A target maximum lasting d-shell moment in crystals of three elements

Take 15 crystals of three elements. We're looking for a maximum lasting d-shell moment of 0.633 μB, to within 0.020 μB. We compute one candidate at a time, with PBEsol+DMFT in w2dynamics. The geometries here were relaxed with r2SCAN first. These calculations used them as they were. The DMFT results are for the paramagnetic state at 600 K.

We already know the maximum instantaneous d-shell moment of each candidate from earlier calculations. Here they are.

| candidate | max. instantaneous moment of a d shell (μB) |
|---|---|
| Ca2VO4 (I4/mmm) | 1.572 |
| Ba2NiF6 (I4/mmm) | 1.945 |
| NbMoAs4 (P2/m) | 1.753 |
| YCuO3 (cubic perovskite) | 0.951 |
| BaNi2As2 (I4/mmm) | 1.006 |
| TaRuBi (half-Heusler) | 1.442 |
| HfTiPd6 (P4/mmm) | 1.614 |
| HfMo2N (Cmmm) | 1.757 |
| V3CN2 (Amm2) | 1.691 |
| Ga4FeIr3 (Im-3m) | 1.705 |
| V6SiSn (Pm-3) | 1.906 |
| Al5CoPd3 (Imm2) | 1.362 |
| ScTiN2 (R-3m) | 1.382 |
| TiAlAg2 (P4/mmm) | 1.766 |
| ScPdSb (half-Heusler) | 0.735 |

We look at earlier results for crystals of three elements. Those with a larger maximum instantaneous d-shell moment mostly show a larger maximum lasting d-shell moment. So we choose with that in mind.

First candidate: Ga4FeIr3. Result: 0.214 μB.

The value is too low, so we move to a larger maximum instantaneous d-shell moment. We take Ba2NiF6 (1.945 μB) and get 1.927 μB.

A linear estimate from the last two results says: maximum instantaneous d-shell moment near 1.764 μB. The nearest candidate left is TiAlAg2, with 1.766 μB. Result: 0.629 μB.

That matches 0.633 μB. This is the one. It took three runs.